Among 10 films with (010) faces that contain tellurium, which one has an ionisation energy of 4.84 eV, within 0.03 eV? Calculations with PBEsol in the unnamed plane-wave code check one candidate at a time.

Each candidate has a known band gap from earlier calculations. See the table.

```
candidate          crystal structure    film  band gap (eV)
Pb2Bi2Te5(010)                    Cm  12.7 Å           0.84
Bi2Sb2Te5S(010)                   Cm   4.3 Å           1.26
Ge2BiSbTe5(010)                   Cm   6.1 Å           0.67
Sc2Ge2Te4Se(010)                  Cm   5.8 Å           1.21
PdPtTe4(010)                  P2_1/c   6.8 Å           0.22
Nb2Te3(010)                     C2/m   3.6 Å           0.16
Mg2Cd3Te3Se2(010)                 Cm   6.7 Å           1.84
ZnHg3Te2Se2(010)                  Cm   4.4 Å           1.41
Cd4HgTe4Se(010)                 Imm2  11.4 Å           0.81
Sc2GeTe3Se(010)                 Imm2   8.7 Å           0.26
```

Earlier results for films with (010) faces that contain tellurium help here. In these, the ionisation energy is mostly higher when the band gap is larger. Mg2Cd3Te3Se2(010) is calculated first. Its ionisation energy is 5.52 eV. Above the target. The next candidate, Ge2BiSbTe5(010), has a smaller band gap of 0.67 eV. It gives 4.48 eV. A straight line through the last two results puts the target at a band gap of about 1.07 eV. Of those left, Sc2Ge2Te4Se(010) comes nearest, with 1.21 eV. It gives 5.01 eV. Draw a straight line through the last two results. It meets the target at a band gap of about 1.04 eV. So we try Pb2Bi2Te5(010), whose band gap is 0.84 eV. It gives 4.82 eV. So this is the crystal we wanted. It meets 4.84 eV.